Which of 14 crystals of space group I4/mmm has a formation energy of -2.159 eV/atom, within 0.090 eV/atom? To answer this, we calculated the formation energy of the candidates one at a time, with LDA in VASP.

As a starting point, the mean nearest-neighbour distance of each candidate, obtained in earlier calculations, is given in the table below.

| candidate | mean nearest-neighbour distance (Å) |
|---|---|
| HfTi6N7 | 2.077 |
| Cd5SeS4 | 2.663 |
| NbAs2 | 2.736 |
| Bi2TeO2 | 2.532 |
| Hg5Te2S3 | 2.666 |
| Ta3Cu4 | 2.560 |
| Ru8W | 2.643 |
| Nb2Se5 | 2.417 |
| Ca2LiLaTi4O12 | 2.057 |
| Sn3PbTe2Se2 | 3.045 |
| ZrTi2C3 | 2.124 |
| Ti4TaC5 | 2.121 |
| Al2SeO2 | 2.111 |
| SnPb3Te2Se2 | 3.075 |

The selection was guided by the trend seen earlier for crystals of space group I4/mmm, in which a larger mean nearest-neighbour distance mostly comes with a higher formation energy. Our starting point was Hg5Te2S3, for which the calculation gave -0.094 eV/atom. Since the value lay above the target, the next candidate was Ca2LiLaTi4O12, which has a smaller mean nearest-neighbour distance of 2.057 Å, and its calculation returned -3.459 eV/atom. Since the value lay below the target, the next candidate was Bi2TeO2, which has a larger mean nearest-neighbour distance of 2.532 Å, and its calculation returned -1.138 eV/atom. Following a straight line through the previous two results, we looked for a mean nearest-neighbour distance near 2.323 Å. The best match left was Nb2Se5, with 2.417 Å, and it gave -0.203 eV/atom. Against our expectation, Nb2Se5 took us further from the target, which shows that the mean nearest-neighbour distance is not the only factor involved. The search went on nonetheless. With the value above the target, we moved to HfTi6N7, whose mean nearest-neighbour distance of 2.077 Å is smaller, and found -2.160 eV/atom. That matches the target of -2.159 eV/atom, and the search was complete.